The aim is to identify, among 15 crystals of space group R-3m, a crystal with a mean nearest-neighbour distance within 0.04 Å of 1.47 Å. The mean nearest-neighbour distance is obtained with r2SCAN in VASP for a single candidate at a time. As a guide, the table below gives the mean atomic mass, which is known for every candidate:

```
candidate   mean atomic mass (u)
ZrTiO4                     33.85
Mg2SeS                     39.91
NbVSi2                     50.00
Zn2GaIn3O8                 48.07
Ru3W                      121.76
NaN3                       16.25
PtIr                      193.65
TaNbC2                     74.47
B4C                        11.05
Ga4Cl7                     47.91
HfTi3N4                    47.26
Nb7Ni6                     77.12
ScHgF4                     53.59
WGeO4                      53.41
ScGaCu2O4                  38.22
```

For crystals of space group R-3m, previous results indicate that the mean nearest-neighbour distance is mostly larger where the mean atomic mass is higher. The choice of the next candidate is based on this trend.

Starting with ScHgF4, one obtains a mean nearest-neighbour distance of 2.18 Å.

A lower mean atomic mass is called for, as the last value was too high. For NaN3, with a mean atomic mass of 16.25 u, the calculation gives 1.50 Å.

This crystal is the one sought, and the search concludes after two runs.